For Zr2TiMoSe8 (P2/m), we search for the strain along [010] under uniaxial stress that brings the volume per atom to 21.59 Å³, accepting any result within 0.03 Å³. All runs use PBE+D3(BJ) in VASP. Runs are available at -4.5, -3, -1.5 and 0 % and at no other settings.

At 0 %, the starting point, the calculation yields 21.76 Å³.

The value obtained so far is too high. Since stretching a crystal usually gives it more volume, the next run uses -1.5 %, which gives 21.59 Å³. The result is close enough to the target of 21.59 Å³, and no further runs are needed.